Selecting from crystals that contain niobium by density of states near the Fermi level

This search looks for a crystal with a density of states near the Fermi level of 0.47 states/eV per atom, within 0.01 states/eV per atom, among 10 crystals that contain niobium. The density of states near the Fermi level is calculated with revPBE in SIESTA 5.4.2, one candidate at a time. Each candidate has a volume per atom from earlier calculations. These values are collected in the following table.

| candidate | volume per atom (Å³) |
|---|---|
| TiNbCN (R3m) | 10.7 |
| Zr2Nb2MoC5 (R-3m) | 11.9 |
| TaNbMo2 (P2/m) | 17.1 |
| NbSiC2 (P6_3mc) | 12.6 |
| NbW (Cmmm) | 17.2 |
| NbVO4 (Cmmm) | 11.3 |
| Ta2NbC3 (P-6) | 12.4 |
| Ta2Nb (CdI2 type) | 19.1 |
| NbSF2 (P4/mmm) | 20.1 |
| Nb5C2N3 (C2/m) | 11.2 |

For crystals that contain niobium, earlier results show a trend. Where the volume per atom is larger, the density of states near the Fermi level is mostly higher. The choice of candidates follows this trend.

The search begins with Ta2NbC3, which gives a density of states near the Fermi level of 0.68 states/eV per atom. The value exceeds the target. A crystal with a smaller volume per atom is chosen next: TiNbCN, at 10.7 Å³. It gives 0.36 states/eV per atom. The last two results define a straight line in volume per atom. This line meets the target near 11.3 Å³. NbVO4 is nearest to that, at 11.3 Å³, and gives 0.58 states/eV per atom. The linear estimate through the last two points is a volume per atom of about 11.0 Å³. No remaining candidate matches it exactly. Nb5C2N3 is nearest, at 11.2 Å³, and gives 0.44 states/eV per atom. The search ends without a match. The results so far and the search rule place the wanted volume per atom between 11.2 Å³ and 11.3 Å³. None of the untried candidates has a value in that range. The closest result was for Nb5C2N3, with 0.44 states/eV per atom.